Which of the crystals of space group I4/mmm has the wanted Fermi velocity

The task is to find, among 8 crystals of space group I4/mmm, a crystal with a Fermi velocity of 2.0 ×10⁵ m/s, to within 0.2 ×10⁵ m/s. Each candidate is calculated separately with PBE in VASP. The table below lists the volume per atom of each candidate from earlier calculations.

| candidate | volume per atom (Å³) |
|---|---|
| NiCu2Ru | 12.357 |
| TaNbRu2 | 15.972 |
| TaNi2 | 13.264 |
| Mn3Sn | 14.354 |
| LaC2 | 17.082 |
| NbSi2 | 14.818 |
| NbAl2Ni | 14.658 |
| HfSi2 | 16.148 |

Earlier results for crystals of space group I4/mmm show that those with a larger volume per atom mostly have a higher Fermi velocity. This guides the choice of the next candidate. The search begins with Mn3Sn, which gives 2.6 ×10⁵ m/s. This is too high, so the next candidate has a smaller volume per atom: TaNi2, with 13.264 Å³. It gives 4.1 ×10⁵ m/s. Against expectation, TaNi2 moved the result away from the target. The volume per atom alone does not decide, and the search continues. Since the value is above the target, the next choice is NiCu2Ru, whose volume per atom is smaller at 12.357 Å³. The result is 1.9 ×10⁵ m/s. The result matches the target of 2.0 ×10⁵ m/s, so this is the crystal sought. The search ends after three runs.